The Young's modulus of 8 crystals that contain copper is calculated one candidate at a time, with PET-OMat-S in UPET, until one reaches 36.07 GPa within 4.00 GPa.

Values of the volume per atom, taken from earlier calculations, are listed for all candidates.

```
candidate           volume per atom (Å³)
Mg3Cu3SeS5 (P3m1)                   20.9
Cu2AgSb (P-6m2)                     18.2
InCu2Sn (P-6m2)                     19.2
Cu2AuAsSe4 (P-42m)                  23.6
Al5Ni2CuRu2 (P2/m)                  12.9
Ni3Cu2AgSn2 (Pmm2)                  14.4
GaCuSeS (Cc)                        20.8
AlNiCu (P3m1)                       12.4
```

Within crystals that contain copper, earlier results show volume per atom and Young's modulus mostly moving in opposite directions, a larger volume per atom with a lower Young's modulus. This guides the search.

InCu2Sn is calculated first and gives 57.21 GPa. Too high. Next is a crystal with a larger volume per atom: GaCuSeS, at 20.8 Å³. It gives 80.41 GPa. GaCuSeS gives a result further from the target, contrary to the rule of thumb. So more than volume per atom matters. A larger volume per atom is sought because the last value is too high. The candidate Cu2AuAsSe4 (23.6 Å³) is taken and gives 30.15 GPa. The value lies below the target, so Mg3Cu3SeS5 is chosen for its smaller volume per atom, 20.9 Å³. It yields 36.32 GPa. That is close enough to the target, and this crystal is the one looked for.